**Matching the effective hole mass of Li3PO4 (Pmn2_1) to a target value through the strain along [001] under uniaxial stress**

At which strain along [001] under uniaxial stress does the effective hole mass of Li3PO4 (Pmn2_1) come to 3.36 mₑ, within 0.01 mₑ? This is determined with PBE in Quantum ESPRESSO. No settings other than 0, +0.8, +1.6 and +2.4 % were considered in the runs.

The search is started at 0 %, which gives 3.30 mₑ.

The first run was made at the extreme setting and gave a value that is too low, so only settings on one side remain. The next run, at +0.8 %, gives 3.36 mₑ. At +0.8 %, a value of 3.36 mₑ is found, which meets the target. The search required two runs.